This section reports on a search for the strain along [010] under uniaxial stress at which WMo2Si6 (C222) attains a density of 7.569 g/cm³, with a tolerance of 0.008 g/cm³. All runs use PBEsol in GPAW. It should be noted that results can be obtained only at -1.6, -0.8, 0, +0.8 and +1.6 %.

The initial run was made at 0 % and produced 7.551 g/cm³.

The value obtained so far is too low. Since stretching a crystal usually lowers its density, the next run was made at -0.8 %, which gives 7.590 g/cm³.

Although the target of 7.569 g/cm³ lies between the results of the neighbouring settings -0.8 % and 0 %, neither result is within the tolerance, and the search concludes here. The closest is 0 %, with 7.551 g/cm³. A linear estimate between the two results puts the target near -0.37 %.